At which share of Se replaced by S does the lattice parameter a of InSbTeSe2 (single layer) reach 3.940 Å, within 0.005 Å? Runs with PBEsol in GPAW answer this. The choice is limited to 0, 50, 83.3 and 100 %, since calculations are possible at these settings and at no others.

The search begins at 0 %, with a result of 4.044 Å. The opening run, at the extreme setting, gave a value above the target. That leaves settings on a single side, and 50 % came next, with a result of 3.992 Å. Right direction, too small a step. The next run, at 83.3 %, gives 3.956 Å. The last two runs, joined by a straight line, point to about 98 %. At 100 %, the nearest available setting, the result is 3.941 Å. Since the result is within the tolerance, the search ends.